We seek the strain along [1-100] under uniaxial stress for which the calculated minimum direct gap of ScGaInN3 (P3m1) equals 1.21 eV within 0.01 eV. All runs use G0W0@PBE in ABINIT. The crystal structures were relaxed beforehand with PBE. The admissible settings are 0, +0.75, +1.5 and +2.25 %, and no values between them are computed.

The first run, at 0 %, gives 1.36 eV. An extreme setting was used first, and the value it produced is above the target. Because no setting lies further out, the search proceeds inward to +1.5 %, which gives 1.26 eV. A straight line through the last two points puts the target near +2.25 %. We run at +2.25 %, the nearest available setting, and obtain 1.21 eV. This meets the target of 1.21 eV within the tolerance. The search is complete.